**On the pressure required for a given Fermi velocity of Fe2GeP (P-6m2)**

At which pressure does the Fermi velocity of Fe2GeP (P-6m2) come to 2.25 ×10⁵ m/s, within 0.01 ×10⁵ m/s? Calculations with PBEsol, carried out in VASP 6.6.1, are used to answer this. Runs are possible at 0, 2.5, 5, 7.5 and 10 GPa, and at no intermediate or other setting.

Starting at 0 GPa, the calculation gives 2.19 ×10⁵ m/s. The first run, at the extreme setting, gave a value that was too low, which leaves only one direction open. The run at 2.5 GPa comes next and yields 2.23 ×10⁵ m/s. The last step was in the right direction but not large enough, and the next run, at 5 GPa, gives 2.26 ×10⁵ m/s. The result at 5 GPa, 2.26 ×10⁵ m/s, lies within the tolerance. The search therefore ends after three runs. Interpolated between the runs, the value 2.25 ×10⁵ m/s itself lies at about 4.17 GPa.